Looking for the biaxial strain in the (001) plane that gives CoPdSbAs (Pmm2) a volume per atom of 16.454 Å³ (within 0.030 Å³). Using PET-OMAD-S in UPET. The available settings are -2.4, -1.2, 0, +1.2 and +2.4 %. Nothing in between can be run.

At -1.2 % the value is 16.595 Å³.

So far the value is too high. We know that stretching a crystal usually gives it more volume. That points to -2.4 %, which gives 16.452 Å³.

The result is within the tolerance. The search is finished after two runs.

Interpolation puts exactly 16.454 Å³ at roughly -2.38 %.